### Which of the crystals that contain sulfur meets a target effective hole mass?

Among 13 crystals that contain sulfur, we seek one with an effective hole mass of 0.47 mₑ to within 0.03 mₑ, calculating the effective hole mass with PBE in CP2K 2026.2 for one candidate at a time. Structural relaxation was carried out beforehand at the PBE+D3(BJ) level. The band gap of each candidate, known from earlier calculations, is listed below.

```
candidate   structure  band gap (eV)
Hf5SeS9          P3m1          0.430
Zr2Hf3S10        C2/m          0.784
W2MoTeS5           Cm          0.843
ZrHf2S6           R-3          0.819
WMo3S8             Pm          0.818
W4Se7S           P3m1          0.738
WMoS4            Pmmn          0.818
WMo3S8          P-6m2          0.793
W2Mo2Te3S5         Cm          1.034
PtSn2SeS5          Cm          0.800
Ta2BiPS4O4         Cm          2.146
Sn5SeS9          P3m1          0.716
PtSnS4           P2/m          0.686
```

Among crystals that contain sulfur, previous calculations show that a larger band gap generally accompanies a larger effective hole mass. The selection is informed by this correlation.

The search starts with W2Mo2Te3S5, yielding 1.14 mₑ. Since the result lies above the target, the next candidate should have a smaller band gap. The choice is PtSnS4 (0.686 eV), giving 0.46 mₑ. The result agrees with 0.47 mₑ within the tolerance, so this crystal is the one sought.